## Finding the biaxial strain in the (100) plane that gives SiGe3O8 (P2/m) a target density

Which biaxial strain in the (100) plane gives SiGe3O8 (P2/m) a density of 5.891 g/cm³, within 0.008 g/cm³? We address this with PET-MAD-S 1.6+D3(BJ) calculations in UPET. Calculations are available only at -1, 0, +1 and +2 %.

At 0 %, the first calculation yields 5.839 g/cm³. The result to date is too low. The next step follows from the fact that stretching a crystal usually lowers its density. Setting -1 % gives 5.893 g/cm³. This is within the tolerance, so no further run is needed. Interpolating the runs, we estimate that -0.96 % would give exactly 5.891 g/cm³.